# Finding a crystal with the right maximum zone-centre phonon frequency without LO shift among crystals that contain tungsten

We have 14 crystals that contain tungsten, and we want the one whose maximum zone-centre phonon frequency without LO shift comes to 717.53 cm⁻¹, give or take 20.00 cm⁻¹. Each candidate gets its own PET-OMAD-S calculation in UPET 0.3.1.

From earlier calculations, we already know the mean nearest-neighbour distance of each candidate:

```
candidate        mean nearest-neighbour distance (Å)
Ta2WMo2 (C2/m)                                  2.73
Ru3WO8 (C2/m)                                   1.94
NbWSiC (R3m)                                    2.27
VW3 (Cmmm)                                      2.65
AlWPC (P3m1)                                    2.11
TaW (Fd-3m)                                     2.78
Ta2WMoN4 (P3m1)                                 2.17
WC (WC type)                                    2.19
HfWO4 (P-1)                                     2.04
TaW (Cmmm)                                      2.78
WSnO5 (Pmc2_1)                                  1.85
Ta5WC6 (Cmmm)                                   2.20
Zr3Zn4W3 (Amm2)                                 2.51
RuWN2 (R-3m)                                    2.14
```

Earlier results give a useful rule for crystals that contain tungsten: where the mean nearest-neighbour distance is larger, the maximum zone-centre phonon frequency without LO shift is mostly lower. We let this guide the choice.

Starting with VW3, the maximum zone-centre phonon frequency without LO shift is 272.23 cm⁻¹.

With the value below the target, AlWPC is tried next for its smaller mean nearest-neighbour distance of 2.11 Å. The result is 583.33 cm⁻¹.

If we draw a straight line through the last two points, the target sits near a mean nearest-neighbour distance of 1.88 Å. The nearest remaining candidate is WSnO5, at 1.85 Å, which gives 1011.66 cm⁻¹.

A straight line through the last two results puts the target at a mean nearest-neighbour distance of about 2.03 Å. Of the crystals left, HfWO4 comes closest with 2.04 Å, and it gives 729.72 cm⁻¹.

This is the one, so we stop the search here.